The task is to find the biaxial strain in the (0001) plane at which the density of ZnSnN2 (R3m) reaches 6.60 g/cm³, within 0.02 g/cm³. This is determined by calculations with PBEsol in VASP 6.6.1. Runs are limited to -2, -1, 0, +1 and +2 %.

The search starts at +1 %, with a result of 6.42 g/cm³.

Given that the present value is too low and that stretching a crystal usually lowers its density, the appropriate next setting is -1 %. It gives 6.60 g/cm³.

The deviation from the target is within the tolerance, which ends the search.